# Crystals of space group P2/m: a search by formation energy

Here we have 11 crystals of space group P2/m, and we look for one with a formation energy of -0.244 eV/atom, within 0.060 eV/atom. The formation energy is calculated for one candidate at a time with r2SCAN in VASP 6.6.1.

Each candidate's mean nearest-neighbour distance is known from earlier calculations, as shown in this table:

| candidate | mean nearest-neighbour distance (Å) |
|---|---|
| WSnTe4 | 2.77 |
| Ga5InN6 | 2.11 |
| PtSnS4 | 2.42 |
| In4Cu7Au | 2.65 |
| ZrWMo2N4 | 2.18 |
| HfMo3N4 | 2.19 |
| TiNbN2 | 2.14 |
| Al6Cu2Ir | 2.50 |
| Ti3Ta2Ru5 | 2.68 |
| ScAl2GaN4 | 2.06 |
| Hf3GeO8 | 1.99 |

We can use a trend seen in earlier results for crystals of space group P2/m. Those with a larger mean nearest-neighbour distance mostly have a higher formation energy, which tells us where to look.

The first candidate is ZrWMo2N4, which gives -0.737 eV/atom. We are below the target, which points to a larger mean nearest-neighbour distance. The next candidate is PtSnS4, with a mean nearest-neighbour distance of 2.42 Å, and it gives -0.244 eV/atom. So this is the crystal we were looking for, and the search stops here after two runs.